The question here is which of 13 crystals that contain magnesium has a formation energy of -2.120 eV/atom, within 0.100 eV/atom. The formation energy is calculated with r2SCAN in VASP 6.6.1, one candidate at a time.

The table below lists the mean nearest-neighbour distance of each candidate, taken from earlier calculations.

| candidate | structure | mean nearest-neighbour distance (Å) |
|---|---|---|
| Li2MgC2O6 | R-3 | 1.4852 |
| MgBe2P2 | P-3m1 | 2.2997 |
| CaMgGe | half-Heusler | 2.9272 |
| MgZn3Cd2O6 | Cm | 2.0087 |
| MgTi2Ga | I-4m2 | 2.7666 |
| Mg2Sn | antifluorite | 2.9228 |
| MgHgTe2 | R3m | 2.8117 |
| MgSc2O4 | R3m | 2.0188 |
| MgTa2O6 | C2/m | 1.8847 |
| MgZnAl4O8 | F-43m | 1.9173 |
| MgGe2O5 | P-1 | 1.8167 |
| Mg2Bi | I4/mmm | 3.2370 |
| MgHf2ZnO6 | R3 | 2.0280 |

Earlier results help here. Among crystals that contain magnesium, those whose mean nearest-neighbour distance is larger mostly have a formation energy that is higher, and this guides the choice.

The search opens with MgZn3Cd2O6, whose formation energy is -1.696 eV/atom. Since the result is too high, we move to MgGe2O5, whose mean nearest-neighbour distance of 1.8167 Å is smaller. Its result is -2.162 eV/atom. This is the crystal we wanted, and the search ended after two runs.